### Search among crystals of space group P3m1 for a target effective electron mass

Which of 10 crystals of space group P3m1 has an effective electron mass of 0.395 mₑ, within 0.010 mₑ? The search answers this by calculating one candidate at a time with PBEsol+D3 in SIESTA. The minimum direct gap of each candidate is known from earlier calculations. The table lists these values.

```
candidate  minimum direct gap (eV)
Zn4TeS3                        0.4
Al3SbAsP                       0.7
Al2SbP                         0.3
SnSeS                          0.9
Al2InP3                        2.0
Mg4TeS3                        1.4
MgZn3O4                        1.3
NaLiS2                         1.1
AlGa2Sb3                       0.4
ZnPbI4                         2.2
```

For crystals of space group P3m1, earlier results link minimum direct gap and effective electron mass. A higher value of one mostly comes with a higher value of the other. The choice of candidates follows this.

Al2InP3 is calculated first. It gives 0.335 mₑ.

The target is higher than this. A larger minimum direct gap is needed. ZnPbI4, with 2.2 eV, yields 0.398 mₑ.

The tolerance is met. The search ends after two runs.